Target: a transverse strain of −0.3 % for Bi2S3 (Pnma), within 0.1 %, to be reached by adjusting the strain along [010] under uniaxial stress. Runs use PBE+D3(BJ) in GPAW 26.7.0. Possible settings: -2, -1, +1 and +2 % only.

Starting at −2 %: 0.7 %. Current result too high, and a crystal that is stretched in one direction usually shrinks across it, so the search moves to −1 %. Result: 0.3 %. By a straight line through the last two points, the target lies at about +0.5 %. The run at +1 %, the closest setting available, gives −0.3 %. Close enough to −0.3 %, and the search stops here.